Goal: an ionisation energy of 8.007 eV for TiO2 (P4_2/mnm), within 0.020 eV, set by thickness of a film with (100) faces. All runs are PBEsol calculations in Quantum ESPRESSO 7.5. Calculations can be set up at 4.6, 6.9, 9.2 and 11.5 Å and at no other settings.

The search begins at 11.5 Å, with a result of 7.648 eV. The opening run at the end of the available range fell short of the target. With one side excluded, 6.9 Å is tried next. It gives 7.817 eV.

Right direction, too short a step. At 4.6 Å the result is 8.019 eV. The target is met within the tolerance, which ends the search.